This search determines the biaxial strain in the (100) plane that brings the volume per atom of Si2GeO6 (C222) to 14.83 Å³ (tolerance 0.03 Å³). Each run is a PBEsol calculation in VASP. Runs are available only at -2, -1, 0, +1 and +2 %.

We begin at −1 % and obtain 14.51 Å³.
The last result is too low. Given that stretching a crystal usually gives it more volume, the search continues with +1 %. The result there is 14.81 Å³.
This meets the target of 14.83 Å³ within the allowed deviation. No further runs are needed.